### WMoTe3S (P3m1): strain along [1-100] under uniaxial stress required for a target transverse strain

The task is to find the strain along [1-100] under uniaxial stress that brings the transverse strain of WMoTe3S (P3m1) to -0.30 %, within 0.05 %, with rVV10 calculations in the unnamed code. Calculations are available only at -2.4, -1.2, +1.2 and +2.4 %.

The initial run at -1.2 % yields 0.20 %.

It is known that a crystal that is stretched in one direction usually shrinks across it. As the current value is too high, the next run uses +2.4 % and gives -0.53 %.

A linear estimate from the last two runs puts the target near +1.3 %. The closest setting available is +1.2 %, which gives -0.29 %.

The search thus ends after three runs, the target of -0.30 % being met within the tolerance.